At what biaxial strain in the (001) plane does the density of Mg6ZnSnSe8 (C2/m) come to 4.734 g/cm³, within a tolerance of 0.009 g/cm³? Calculations with MACE-MPA-0 in MACE are used to find out. For this question the available runs cover -3, -2, -1 and 0 % only.

Starting at -1 %, the calculation gives 4.673 g/cm³. So far the result is too low. It is known that stretching a crystal usually lowers its density, so -3 % is the natural next step, and it gives 4.799 g/cm³. By a linear estimate from the last two runs, the target should lie near -2.0 %. Using the closest available setting, -2 %, gives 4.735 g/cm³. This result lies within the tolerance, and the search ends.

The following table gathers all of these runs in the order in which they were carried out.

```
strain (%)  density (g/cm³)
-1                    4.673
-3                    4.799
-2                    4.735
```